For SrCl2 (fluorite), the pressure is varied until the calculated volume per atom equals 25.8 Å³ within 0.3 Å³. All runs use PBE in the unnamed plane-wave code. Calculations are available only at the settings -1, 0, 0.3, 0.7, 1.5, 3, 5, 7.5 and 10 GPa.

The search begins at 0.7 GPa, where the result is 28.5 Å³. It is established that pressure lowers the volume per atom. Since the value so far is too high, the search moved to 1.5 GPa, where the calculation gave 27.9 Å³. The last two results, joined by a straight line, point to about 4.30 GPa. Since the nearest available setting is 5 GPa, the next run is made there. It gives 25.9 Å³. The run at 5 GPa gives 25.9 Å³, which is close enough to 25.8 Å³. The search ends after three runs.